Screening films with (11-20) faces that contain germanium for a target electron affinity

The question is which of 12 films with (11-20) faces that contain germanium has an electron affinity of 3.257 eV, within 0.040 eV. We calculate the electron affinity with PBEsol in Quantum ESPRESSO, one candidate at a time.

Earlier calculations already give the band gap for every candidate. These values are collected here.

| candidate | crystal structure | film | band gap (eV) |
|---|---|---|---|
| GePb2C(11-20) | R3m | 4.0 Å | 0.5 |
| GeTe(11-20) | R3m | 12.5 Å | 0.5 |
| Ge(11-20) | P6_3/mmc | 8.0 Å, H-capped | 1.4 |
| Ge4SnTe2S3(11-20) | R3m | 4.0 Å | 1.0 |
| SiGe3Sn2(11-20) | P3m1 | 6.3 Å, H-capped | 1.1 |
| TiSiGeC(11-20) | P3m1 | 5.4 Å | 0.5 |
| GeSe(11-20) | R3m | 15.7 Å | 0.5 |
| GeSn2C(11-20) | R3m | 3.9 Å | 0.5 |
| Ge5Te2Se2S(11-20) | R3m | 6.0 Å | 0.5 |
| Si2Ge(11-20) | P-3m1 | 7.8 Å, H-capped | 1.1 |
| HgGeSb2(11-20) | R3m | 4.5 Å | 0.4 |
| SiGe(11-20) | P3m1 | 3.9 Å, H-capped | 2.1 |

Among films with (11-20) faces that contain germanium, a larger band gap has mostly gone together with a smaller electron affinity in earlier results. That trend helps decide which candidate to try next.

The first candidate is Si2Ge(11-20), and its electron affinity comes out as 3.521 eV. Too high. We therefore moved to a larger band gap and took Ge(11-20), with 1.4 eV. It yields 3.268 eV. Ge(11-20) meets the target with 3.268 eV, after two runs.